To find the share of P replaced by As at which TaNbP2 (Cm) attains a Debye temperature of 423.63 K, within 4.00 K, we performed a series of PET-OMat-S calculations with UPET. Since runs are possible only at 0, 16.7, 50, 83.3 and 100 %, the answer is restricted to these values.

At 16.7 %, the initial run gives 453.44 K.
The result lies above the target. Because one run alone does not indicate the direction of change, we carried out a second calculation at 0 %, which yields 470.44 K.
Drawing a straight line through the last two points suggests that the target is reached at roughly 46 %. At the nearest available setting, 50 %, the calculation yields 423.17 K.
The result is thus within the tolerance, and the search concluded after three runs in total.

All calculations referred to in the preceding paragraphs are gathered in the table below, listed chronologically.

| share replaced (%) | elastic Debye temperature (K) |
|---|---|
| 16.7 | 453.44 |
| 0 | 470.44 |
| 50 | 423.17 |